Using PBEsol in the unnamed plane-wave code, I calculate the Young's modulus of one candidate at a time until one of 14 crystals of space group P4/mmm reaches 355.7 GPa, within 10.0 GPa.

From earlier calculations I already know the volume per atom of each candidate:

| candidate | volume per atom (Å³) |
|---|---|
| SrAl2Ag | 21.30 |
| NbRu3Si2 | 13.31 |
| TiCrCN | 8.88 |
| AlGaRu2 | 13.26 |
| Ba3Hf2PbO9 | 14.76 |
| HfZn2Ge | 15.80 |
| KLaSn2O6 | 13.37 |
| VAg3 | 15.92 |
| HfCrCN | 10.38 |
| AlRu2Si | 12.65 |
| NaSbTe2 | 29.29 |
| AlCu2Mo | 12.94 |
| Cd2AsH | 17.83 |
| Ba2ZrTiO6 | 13.54 |

For crystals of space group P4/mmm, earlier results suggest that the Young's modulus is mostly lower where the volume per atom is larger. I let this guide the search.

1. I start with Ba3Hf2PbO9, whose Young's modulus comes out as 228.2 GPa.
2. To bring the value up, I go to a crystal with a smaller volume per atom: HfCrCN (10.38 Å³). It gives 412.2 GPa.
3. Fitting a straight line through the two latest results, I estimate a volume per atom of about 11.72 Å³. No remaining crystal is closer than AlRu2Si, with 12.65 Å³, which gives 331.1 GPa.

My three runs did not turn up the crystal I was after. Judging by the results and by the rule that steered the search, its volume per atom ought to lie between 10.38 Å³ and 12.65 Å³. I have no untried candidate there, so I stop. The best I found was AlRu2Si, at 331.1 GPa.